Out of 10 crystals of space group R-3m, which one has a maximum zone-centre phonon frequency without LO shift of 664.8 cm⁻¹, within 20.0 cm⁻¹? We calculate maximum zone-centre phonon frequency without LO shift one candidate at a time with PET-MAD-S 1.6 in UPET 0.3.1. For each candidate, the bulk modulus is already known from earlier calculations, as shown in the table.

<table>
<tr><th>candidate</th><th>bulk modulus (GPa)</th></tr>
<tr><td>Sc4InN5</td><td>197.06</td></tr>
<tr><td>MgZnSe2</td><td>71.37</td></tr>
<tr><td>TaSiC2</td><td>261.82</td></tr>
<tr><td>TaNb6P7</td><td>144.25</td></tr>
<tr><td>Sb</td><td>33.96</td></tr>
<tr><td>Sc4Te2Se</td><td>69.00</td></tr>
<tr><td>MgIn2As2</td><td>55.21</td></tr>
<tr><td>Zn6AsP3</td><td>76.10</td></tr>
<tr><td>MgPb3Se4</td><td>51.43</td></tr>
<tr><td>Si2CN</td><td>225.10</td></tr>
</table>

So to pick the next candidate, we lean on what earlier results show for crystals of space group R-3m: those with a higher bulk modulus mostly have a higher maximum zone-centre phonon frequency without LO shift. First up is Sb: 160.1 cm⁻¹. Since the result is below the target, we pick Si2CN with its higher bulk modulus of 225.10 GPa. That gives 675.5 cm⁻¹. So the search stops here: this crystal is the one, found after two runs.